Picking a crystal from the crystals that contain selenium by its band gap

Question for this entry: which of the 13 crystals that contain selenium reaches a band gap of 1.63 eV (within 0.10 eV)? Each candidate gets its own HSE06 calculation in the unnamed plane-wave code.

Candidates with their mean atomic mass, known in advance:

| candidate | mean atomic mass (u) |
|---|---|
| Sc2Se3 (C2/m) | 65.37 |
| HfSe (WC type) | 128.73 |
| Ga2CuAgTe3Se (P1) | 96.58 |
| ZnSe (P6_222) | 72.18 |
| Li2HgSiSe4 (Ama2) | 69.80 |
| Li2HgSiSe4 (Aem2) | 69.80 |
| ScAlCu2SeS3 (P1) | 46.77 |
| In2Cu2Se3S (C2) | 78.21 |
| LiGaSeS (I2_12_12_1) | 46.92 |
| CdAg2GeSe2S2 (Fmm2) | 77.86 |
| Cu4SeC4S3N4 (R3m) | 33.34 |
| Zn4CdTe4Se (Imm2) | 96.33 |
| In2SeS (P4/nmm) | 85.17 |

From what I have seen before for crystals that contain selenium, the band gap tends to fall as the mean atomic mass rises. I pick candidates on that basis. I started with Li2HgSiSe4 (Ama2) and got 2.05 eV. The result is above the target, so I picked In2Cu2Se3S, with a higher mean atomic mass of 78.21 u. Result: 0.95 eV. The last two results point, along a straight line, to a mean atomic mass near 73.01 u. I ran ZnSe, whose mean atomic mass is 72.18 u, and got 1.64 eV. Good enough: this crystal meets the target, and it took three runs.